Among 14 crystals that contain nitrogen, one with a minimum direct gap of 2.18 eV (tolerance 0.08 eV) is sought. Candidates are calculated one by one using WC in SIESTA. Prior to these calculations, all structures had been relaxed with PBE.

The known mean atomic mass of each candidate is listed below.

| candidate | mean atomic mass (u) |
|---|---|
| Al2GaPN2 (P2_1) | 30 |
| Cd2SiSnN4 (Pc) | 53 |
| YAl3Ga2N6 (P3m1) | 33 |
| Sc2Ga3BN6 (Cm) | 33 |
| YSc3In2N6 (Cm) | 45 |
| Mg2SiSnN4 (I-4) | 31 |
| AlB5N6 (P31m) | 14 |
| Sc3AlN4 (C2/m) | 27 |
| Hf2SiN4 (I-42d) | 63 |
| Si3Ge3N8 (R-3m) | 30 |
| Al2GaInN4 (P3m1) | 37 |
| AlIn5N6 (R3) | 57 |
| YSc2In2N5 (R3m) | 48 |
| Y2AlN3 (P-3m1) | 41 |

The choice of candidates follows a trend seen earlier for crystals that contain nitrogen. Where the mean atomic mass is higher, the minimum direct gap is mostly smaller.

The first candidate is Y2AlN3. Its minimum direct gap comes out as 1.43 eV.

Since the result is below target, YAl3Ga2N6 is chosen for its lower mean atomic mass of 33 u. It gives 2.23 eV.

This is the crystal that was looked for, and the search ends.